The question is at which strain along [110] under uniaxial stress the mean nearest-neighbour distance of NbAs (I4_1md) reaches 2.613 Å, within 0.002 Å. We answer it with BEEF-vdW calculations in VASP. We can only run the calculation at a fixed set of settings, namely -2.25, -1.5, -0.75 and 0 %.

Starting at -0.75 %, the result is 2.628 Å. The current value is too high. It is known that stretching a crystal usually moves its atoms apart. Following that, the next setting is -2.25 %, with a result of 2.601 Å. Using a straight line through the two latest runs, we'd expect the target at about -1.58 %. We run the nearest setting, -1.5 %, and get 2.614 Å. That is within the tolerance, so the search ends here, after three runs.